**Biaxial strain in the (010) plane needed for a given volume per atom in HfWO5 (Pmn2_1)**

At which biaxial strain in the (010) plane does the volume per atom of HfWO5 (Pmn2_1) reach 13.95 Å³, within 0.02 Å³? Calculations with LDA in VASP 6.6.1 answer this. The runs are limited to -1, -0.5, 0, +0.5 and +1 %.

A run at 0 % comes first. It gives 13.83 Å³. So far the result is too low. Since stretching a crystal usually gives it more volume, the next run uses +0.5 %. The result is 13.94 Å³. This falls within the tolerance of the target value, 13.95 Å³. The search ends after two runs.